The aim is to find the pressure that brings the mean nearest-neighbour distance of BiVO4 (I4_1/amd) to 1.818 Å within 0.002 Å. We calculate this with PBEsol in VASP. We compute this quantity only at 0, 3, 6, 9 and 12 GPa.

A first calculation at 0 GPa gives 1.828 Å. Because pressure usually brings the atoms closer together and the present value is too high, we choose 3 GPa as the next setting. It gives 1.818 Å. With this value inside the tolerance around the target of 1.818 Å, the search concludes.